## Finding the strain along [11-20] under uniaxial stress for a target uniaxial stress in GaIn3Se4 (P3m1)

The question is at which strain along [11-20] under uniaxial stress the uniaxial stress of GaIn3Se4 (P3m1) reaches -0.89 GPa, within 0.10 GPa. Calculations with PBE+D3(BJ) in GPAW answer it. The only settings that can be computed are -2, -1, +1 and +2 %.

The first run is at -2 %. It gives -1.29 GPa. The last value was too low. It is known that more stretching needs more tensile stress. We therefore try -1 %. With this setting the result is -0.63 GPa. Between -2 % and -1 % the result passes the target of -0.89 GPa. Neither of these neighbouring settings lands within the tolerance. There is no further setting between them. The closest is -1 %, giving -0.63 GPa. Linear interpolation places the target at about -1.4 %.